**Which share of In replaced by Ga gives InAs (zinc blende) the longitudinal speed of sound we want**

Using PET-OMAD-S in UPET, we look for the share of In replaced by Ga at which InAs (zinc blende) reaches a longitudinal speed of sound of 4.12 km/s, allowing 0.03 km/s either way. The available settings are 0, 25, 50, 75 and 100 %, and no others can be run.

We start at 50 % and get 4.20 km/s. The value is too high, but one run does not show the direction. We try 75 % next and get 4.37 km/s. That moved away from the target, so we switch to the other side and try 25 %. The result is 4.07 km/s. No setting hits the target here. 25 % and 50 % sit next to each other and their results bracket 4.12 km/s, yet both miss the tolerance. The nearest one is 25 %, at 4.07 km/s, and interpolating linearly between them puts the target at roughly 35 %.